### Locating a crystal with a given minimum optical phonon frequency among crystals of two elements

Among 12 crystals of two elements, we look for one with a minimum optical phonon frequency of 92.60 cm⁻¹, within 10.00 cm⁻¹. Each candidate is calculated in turn, using RPBE in SIESTA 5.4.2. For reference, the table below lists the volume per atom of every candidate, taken from earlier calculations.

| candidate | structure | volume per atom (Å³) |
|---|---|---|
| InN | wurtzite | 16.90 |
| NbAl2 | P6/mmm | 16.65 |
| CoAg | WC type | 15.33 |
| NiSi2 | fluorite | 13.80 |
| ScB2 | P6/mmm | 10.18 |
| NbMo7 | C2/m | 16.32 |
| Ga2Pt | antifluorite | 18.74 |
| TaAl2 | P6/mmm | 16.54 |
| BaAl4 | I4/mmm | 24.02 |
| Ag2O | Pn-3m | 19.58 |
| Na2O | Pn-3m | 22.33 |
| InAg | WC type | 22.42 |

Earlier results for crystals of two elements show that those with a larger volume per atom mostly have a lower minimum optical phonon frequency. This guides the choice of the next candidate.

For the first candidate, BaAl4, the calculation gives 75.56 cm⁻¹. The result lies below the target. We therefore move to InAg, with a smaller volume per atom of 22.42 Å³, and obtain 61.16 cm⁻¹. The result for InAg runs against the guide and away from the target, which shows that the volume per atom alone does not settle the matter. The search continues. To bring the value up, we pick Na2O, whose volume per atom of 22.33 Å³ is smaller. This yields 15.21 cm⁻¹. Contrary to the rule of thumb, Na2O takes us further from the target. The volume per atom is clearly not the only factor, and the search goes on. To bring the value up, we pick Ag2O, whose volume per atom of 19.58 Å³ is smaller. This yields 56.26 cm⁻¹. A straight line through the last two results puts the target at a volume per atom of about 17.15 Å³. Of the candidates left, InN comes nearest (16.90 Å³), and it gives 75.89 cm⁻¹. Fitting a straight line to the last two results gives a volume per atom of about 14.62 Å³ for the target. The best match left is CoAg, with 15.33 Å³, and it gives 88.48 cm⁻¹. With 88.48 cm⁻¹, CoAg meets the target of 92.60 cm⁻¹, after six runs.